**Identification of a crystal with a given maximum zone-centre phonon frequency without LO shift from among crystals of the CdI2 type**

Using PBE+D3(BJ) in GPAW 26.7.0, the maximum zone-centre phonon frequency without LO shift is calculated for one candidate after another, in order to find which of 12 crystals of the CdI2 type reaches 363 cm⁻¹ within 6 cm⁻¹. Earlier calculations provide the volume per atom for every candidate, as shown below.

\begin{tabular}{lr}
\hline
candidate & volume per atom (Å³) \\
\hline
MgI2 & 33.5 \\
HfTe2 & 28.4 \\
PtSe2 & 19.7 \\
TiS2 & 17.9 \\
ZrTe2 & 28.1 \\
TiTe2 & 25.0 \\
TaSe2 & 21.0 \\
VTe2 & 23.3 \\
HfS2 & 21.6 \\
HfSe2 & 24.2 \\
NiTe2 & 21.6 \\
IrS2 & 16.7 \\
\hline
\end{tabular}

The choice is guided by earlier results for crystals of the CdI2 type: where the volume per atom is larger, the maximum zone-centre phonon frequency without LO shift mostly takes a smaller value.

Starting with PtSe2, the calculated maximum zone-centre phonon frequency without LO shift is 216 cm⁻¹. As the value falls short of the target, the next candidate should have a smaller volume per atom. This is IrS2, at 16.7 Å³, which gives 359 cm⁻¹. This crystal therefore satisfies the condition, and the search ends after two runs.